### Finding the strain along [001] under uniaxial stress at which HfC (rock salt) reaches a target volume per atom

I search for the strain along [001] under uniaxial stress that brings the volume per atom of HfC (rock salt) to 12.334 Å³ ± 0.020 Å³, calculating with PBEsol in SIESTA. I can run calculations only at the following settings: -2, -1, 0, +1 and +2 %.

At 0 %, the result is 12.241 Å³. The value so far is too low. Since stretching a crystal usually gives it more volume, I moved to +1 %, which gives 12.323 Å³. That is within the tolerance, so the search ends here.